Crystals that contain nitrogen selected by band gap

Among 11 crystals that contain nitrogen, one with a band gap of 2.1 eV within 0.1 eV is sought. Candidates are calculated one after another using revPBE in PySCF 2.15.1. The calculations start from structures that had already been relaxed with PBEsol.

The candidates and their previously known mean atomic mass are as follows.

| candidate | structure | mean atomic mass (u) |
|---|---|---|
| ScN | rock salt | 29.48 |
| LuAl3N4 | P3m1 | 38.99 |
| ScAl3N4 | P3m1 | 22.74 |
| HfMoN2 | P-3m1 | 75.61 |
| Sn3N4 | P6_3/m | 58.88 |
| B3As2N | P3m1 | 32.71 |
| Sc5AlN6 | P-6m2 | 27.98 |
| AlIn3N4 | Pm-3m | 53.43 |
| Si3N4 | P6_3/m | 20.04 |
| TiMoN2 | P-3m1 | 42.96 |
| Ge3N4 | P6_3/m | 39.13 |

The choice of candidates rests on a trend seen in earlier results for crystals that contain nitrogen, where a higher mean atomic mass mostly comes with a smaller band gap. The search begins with Sn3N4, whose band gap comes out as 0.3 eV. Since the result is too low, Ge3N4 is chosen next for its lower mean atomic mass (39.13 u). Its calculation yields 2.1 eV. With its result inside the tolerance, this crystal is the one sought, and no further candidates are examined.